This search covers 11 crystals of space group Imm2. The goal is a shear modulus of 76.93 GPa, within 3.00 GPa. Candidates are calculated one at a time with MACE-MPA-0+D3(BJ) in MACE.

The table below lists the volume per atom of each candidate from earlier calculations.

| candidate | volume per atom (Å³) |
|---|---|
| HfTi2SnO8 | 11.5 |
| Al2SeS2 | 22.2 |
| BaSc2TiO6 | 12.9 |
| CdHg4Te5 | 35.3 |
| HfTiSn2O8 | 12.0 |
| Ga2InN3 | 12.7 |
| Al3BiAs2 | 25.2 |
| Be4CdTe4S | 22.5 |
| BeHg4Te5 | 32.2 |
| Mg2ZnBe2O5 | 9.6 |
| AlGa2N3 | 11.1 |

We know something about crystals of space group Imm2 from earlier results. When their volume per atom rises, their shear modulus mostly falls. So a candidate with a larger volume per atom likely has a lower shear modulus.

The first candidate is Al3BiAs2. Its shear modulus comes out as 26.42 GPa. We are below the target. Next is AlGa2N3, with a smaller volume per atom of 11.1 Å³. Its result is 102.81 GPa. A linear estimate from the last two results points to a volume per atom near 15.9 Å³. The closest remaining candidate is BaSc2TiO6 (12.9 Å³). The result is 53.57 GPa. The last two results give a linear estimate. The target should lie at a volume per atom of about 12.0 Å³. Among those left, HfTiSn2O8 is closest at 12.0 Å³. It yields 89.84 GPa. The last result is too high. We therefore try Ga2InN3, whose volume per atom of 12.7 Å³ is larger. This gives 77.43 GPa. The result is close enough to the target. This crystal is the answer.